This search looked for a crystal among 8 crystals of space group R3 whose band gap was 1.5 eV to within 0.1 eV. Each candidate was calculated separately with BLYP in Quantum ESPRESSO 7.5. These calculations started from structures that had already been relaxed with PBEsol. The table below gives the known mean atomic mass of each candidate.

\begin{tabular}{lr}
\hline
candidate & mean atomic mass (u) \\
\hline
AlFeBi2O6 & 59.7 \\
Li2TaNbO6 & 38.4 \\
Si3Ge3N8 & 29.6 \\
ScIn3O6 & 48.5 \\
AlIn3O6 & 46.7 \\
AlFeBi2Se6 & 97.5 \\
NaLiNb2O6 & 31.2 \\
GaIn3O6 & 51.0 \\
\hline
\end{tabular}

In earlier results for crystals of space group R3, a smaller band gap was mostly found where the mean atomic mass was higher. This trend guided the search. For the first candidate, AlIn3O6, the calculated band gap was 1.9 eV. Being too high, the value called for a crystal with a higher mean atomic mass. GaIn3O6, at 51.0 u, was chosen and gave 1.5 eV. With a result within the tolerance around the target of 1.5 eV, this crystal was taken as the match after two runs.